Selecting one of the crystals of four elements by its maximum zone-centre phonon frequency without LO shift

Which of 12 crystals of four elements has a maximum zone-centre phonon frequency without LO shift of 641.2 cm⁻¹, within 30.0 cm⁻¹? To answer this, we calculate the maximum zone-centre phonon frequency without LO shift of one candidate after another with r2SCAN in the unnamed plane-wave code. The table below gives the mean atomic mass of every candidate, which is known beforehand.

```
candidate   structure  mean atomic mass (u)
AlGa2As2P        P3m1                  57.9
Al4GaAsP4         R3m                  37.6
Ba2GaSbO6      P4/mmm                  56.2
LiTa2AgSe6         R3                  95.1
AlGa3In2N6       P3m1                  45.8
ZnAu2SiS4      Pmn2_1                  77.0
InAgGeSe4         I-4                  87.3
LiAgB2S4          I-4                  33.1
SiGeN2O            Cm                  28.9
ZnCdSeS           R3m                  72.2
SnPb3Se2S2       Pmmm                 120.3
Zn4SiGeO8         I-4                  35.0
```

Since earlier results for crystals of four elements show that a higher mean atomic mass mostly accompanies a lower maximum zone-centre phonon frequency without LO shift, we let the mean atomic mass guide the choice.

The search starts at LiTa2AgSe6, whose calculated maximum zone-centre phonon frequency without LO shift is 280.5 cm⁻¹. Since the value is too low, the next candidate should have a lower mean atomic mass. We choose Ba2GaSbO6 (56.2 u), which gives 655.4 cm⁻¹. This crystal is therefore the one sought, and the search ends here.